## Picking one of the crystals of two elements by its minimum direct gap

This search covers 15 crystals of two elements. The target is a minimum direct gap of 7.1 eV, within 0.2 eV. We run LDA in Elk for one candidate at a time. Structure relaxation was a separate step. It used another method, PBEsol.

Below is the mean atomic mass of each candidate. These values are already known.

| candidate | mean atomic mass (u) |
|---|---|
| KI (CsCl type) | 83.0 |
| Ca2Ge (antifluorite) | 50.9 |
| AlN (rock salt) | 20.5 |
| SiGe (wurtzite) | 50.4 |
| Al2O3 (R-3) | 20.4 |
| BeS (zinc blende) | 20.5 |
| ZrO2 (fluorite) | 41.1 |
| BeO (P4_2/mnm) | 12.5 |
| SrS (rock salt) | 59.8 |
| ZrO2 (P4_2/nmc) | 41.1 |
| SiGe (P3m1) | 50.4 |
| TiO2 (P4_2/nmc) | 26.6 |
| SrCl2 (Pnnm) | 52.8 |
| Cu2O (Pn-3m) | 47.7 |
| HgTe (P3_221) | 164.1 |

Among crystals of two elements, the minimum direct gap is mostly smaller where the mean atomic mass is higher. This is known from earlier results. We choose candidates with it in mind. For SiGe (P3m1), the first candidate, the minimum direct gap is 0.2 eV. The result is too low, so we go to a lower mean atomic mass. The next candidate is BeO (mean atomic mass 12.5 u). We get 7.1 eV. This value is close enough to 7.1 eV. We have found our crystal.